## Determination of the share of Lu replaced by Al at which LuYO3 (P3m1) attains a prescribed volume per atom

It is asked at which share of Lu replaced by Al the volume per atom of LuYO3 (P3m1) reaches 12.649 Å³, within 0.050 Å³. The question is answered by calculations with r2SCAN in VASP 6.6.1. The settings open to calculation are restricted to 0, 33.3, 66.7 and 100 %.

The starting point is 0 %, for which 13.161 Å³ is found. The first run was made at the outermost setting available, and the value it gave lies above the target. Only settings on one side therefore remain, and the next run is made at 66.7 %, which gives 12.627 Å³. The target is thus met at 66.7 %, with 12.627 Å³, after two runs.